Question: which of 12 crystals with the Heusler structure has a lattice parameter a of 6.2107 Å, within 0.0400 Å? Lattice parameter a was calculated one candidate at a time with MACE-MPA-0 in MACE.

Mean atomic mass is available for all candidates beforehand:

| candidate | mean atomic mass (u) |
|---|---|
| TaAlFe2 | 79.9 |
| TaRu2Sn | 125.4 |
| MgZn2Ag | 65.7 |
| Zn2AuPd | 108.5 |
| MnAu2Sn | 141.9 |
| Au2PdSn | 154.8 |
| TiNi2Au | 90.6 |
| CsNa2Bi | 97.0 |
| LiMnPd2 | 68.7 |
| Ag2AuSn | 132.9 |
| BeCo2Si | 38.7 |
| InNi2Sn | 87.7 |

Among crystals with the Heusler structure, a higher mean atomic mass has mostly gone with a larger lattice parameter a in earlier results, so the search uses that.

The first run, for CsNa2Bi, gives 8.2754 Å. Since the value is too high, a lower mean atomic mass is needed. BeCo2Si, with 38.7 u, gives 5.3507 Å. Fitting a line through the last two results gives a mean atomic mass of roughly 55.8 u. Of the remaining crystals, MgZn2Ag comes closest with 65.7 u, and gives 6.4267 Å. Result after three runs: no hit. Based on the values so far and the search rule, the crystal being sought should have a mean atomic mass between 38.7 u and 65.7 u, but none of the untried candidates falls in that range. Closest was MgZn2Ag at 6.4267 Å.